## Crystals of two elements: picking one by its volume per atom

Our task is to find, among 13 crystals of two elements, a crystal with a volume per atom of 17.4 Å³, within 0.8 Å³. Each candidate gets its own BEEF-vdW calculation in VASP 6.6.1.

Here is the mean atomic mass for all the candidates, known before we begin:

| candidate | mean atomic mass (u) |
|---|---|
| TaF3 (ReO3 type) | 59.5 |
| PbSe (rock salt) | 143.1 |
| ScF3 (ReO3 type) | 25.5 |
| SnSe2 (CdI2 type) | 92.2 |
| BN (R3m) | 12.4 |
| PbS (rock salt) | 119.6 |
| TaS2 (CdI2 type) | 81.7 |
| HgTe (zinc blende) | 164.1 |
| Cu2O (Pn-3m) | 47.7 |
| LaTe (rock salt) | 133.3 |
| GaAs (wurtzite) | 72.3 |
| BAs (zinc blende) | 42.9 |
| GaP (zinc blende) | 50.3 |

Among crystals of two elements, a higher mean atomic mass mostly goes with a larger volume per atom, judging by earlier results. That guides our choice here.

1. The first candidate is BAs, which gives 14.1 Å³.
2. The result is below the target, so we go for a higher mean atomic mass. With TaF3, at 59.5 u, we get 17.9 Å³.

This crystal meets 17.4 Å³, and we need to look no further.